The task is to locate the biaxial strain in the (110) plane at which BaNiPdAs2 (I-4m2) reaches an in-plane stress of -0.3 GPa, with a tolerance of 0.1 GPa. Calculations were done with PBEsol in VASP. Only the following settings can be checked: -1, -0.5, +0.5 and +1 %.

At -1 %, the starting point, the result is -0.7 GPa. Current result: too low. It is known that more stretching needs more tensile stress. That points to +0.5 %, which gives 0.3 GPa. Drawing a straight line through the last two results puts the target near -0.40 %. At -0.5 %, the nearest setting available, the result is -0.3 GPa. This lies within tolerance of the target of -0.3 GPa, and the search ends after three runs.

Run log, in chronological order:

```
strain (%)  in-plane stress (GPa)
-1                           -0.7
0.5                           0.3
-0.5                         -0.3
```